Which of 14 films that contain selenium has an ionisation energy of 4.023 eV, within 0.090 eV? To find out, we run LDA calculations in SIESTA, one candidate per run.

We can write down the band gap for each candidate, since earlier calculations already give it:

| candidate | crystal structure | film | band gap (eV) |
|---|---|---|---|
| SnPbTeSe(100) | P4/nmm | 4.4 Å | 1.08 |
| CuBiSeO(100) | P4/nmm | 3.9 Å | 0.47 |
| GeSnTeSe(11-20) | R3m | 4.2 Å | 0.83 |
| Mg4Se3S(11-20) | R3m | 8.2 Å | 2.93 |
| Bi2SeO2(101) | I4/mmm | 11.1 Å | 1.21 |
| ZnSe(10-10) | – | 10 Å, Se at the surface | 1.81 |
| GeSnSe2(110) | Cmc2_1 | 8.3 Å | 0.79 |
| CdSe(110) | zinc blende | 4.3 Å | 2.03 |
| Zn2SeS(11-20) | P3m1 | 5.8 Å | 2.76 |
| HgSe(110) | zinc blende | 17.4 Å | 0.23 |
| SrSe(110) | rock salt | 15.4 Å | 1.80 |
| SnPb2TeSe2(110) | I4/mmm | 9.2 Å | 0.29 |
| ZnHgTeSe(11-20) | P3m1 | 6.4 Å | 1.79 |
| Cd2SeS(100) | Pmn2_1 | 6.3 Å | 2.05 |

So for films that contain selenium, earlier results say the band gap and the ionisation energy mostly rise together. A larger band gap tends to mean a higher ionisation energy, and we pick on that basis.

Starting with Mg4Se3S(11-20), we get an ionisation energy of 6.423 eV. The value is too high. A crystal with a smaller band gap is taken next, CuBiSeO(100) (0.47 eV), and gives 4.085 eV. Here we have it: this crystal is the one we wanted.